## Target band gap within a group of crystals that contain antimony

This entry searches 12 crystals that contain antimony for one with a band gap of 0.35 eV, within 0.06 eV. Candidates are calculated one by one with PBEsol+D3 in GPAW. Structures were relaxed with PBE+D3(BJ) before these calculations.

Candidates and their known mean atomic mass:

```
candidate           mean atomic mass (u)
Sb2TeSeS (R3m)                     96.43
Sb4Se3S3 (Pmc2_1)                  82.01
Sb2Te2Se (R-3m)                   115.54
SbI3F8 (P-1)                       54.54
Bi4Sb4TeSe6S5 (Pm)                104.23
SbI3ClF7 (P1)                      55.91
SbI3Cl3F5 (P1)                     58.65
GaSbTe3 (R3m)                     114.86
SbSeI (Pnma)                      109.21
SbSBr (Pnma)                       77.91
GaSbTeSe2 (R3m)                    95.41
Sb2Te3 (R-3m)                     125.26
```

For crystals that contain antimony, earlier results indicate that the band gap is mostly smaller where the mean atomic mass is higher. The search uses this to decide which candidate to try.

The first candidate is SbSBr. Its band gap is 1.53 eV.

That is too high. So the next candidate has a higher mean atomic mass: Sb2Te3, with 125.26 u. It gives 0.00 eV.

By a straight line through the two latest results, the target lies near a mean atomic mass of 114.43 u. GaSbTe3 is closest among the rest, at 114.86 u, and gives 0.00 eV.

Too low. Next is a crystal with a lower mean atomic mass, Bi4Sb4TeSe6S5 at 104.23 u. Result: 0.31 eV.

This is the crystal searched for. The search ends.